The aim here is to find the biaxial strain in the (001) plane at which the density of MgZnAl4O8 (Cm) reaches 3.831 g/cm³ within 0.005 g/cm³, using PBE calculations in VASP. Runs are available at -1.5, -0.75, 0, +0.75 and +1.5 % and at no other settings, which means the setting in question can only be one of these.

The first run, at +1.5 %, gives 3.787 g/cm³. It is known that stretching a crystal usually lowers its density. With the current value too low, this pointed the search toward 0 %, and the run there gave 3.843 g/cm³. Since the results at 0 % and +1.5 % bracket the target, +0.75 %, which lies between them, is tried next. It gives 3.816 g/cm³. The search ended without a setting inside the tolerance. Between the neighbouring settings 0 % and +0.75 %, the results bracket 3.831 g/cm³, yet both miss it by too much. The closest is 0 % with 3.843 g/cm³, while linear interpolation places the target near +0.33 %.

Each run mentioned above appears in the table that follows, listed in the sequence in which it was made.

```
strain (%)  density (g/cm³)
1.5                   3.787
0                     3.843
0.75                  3.816
```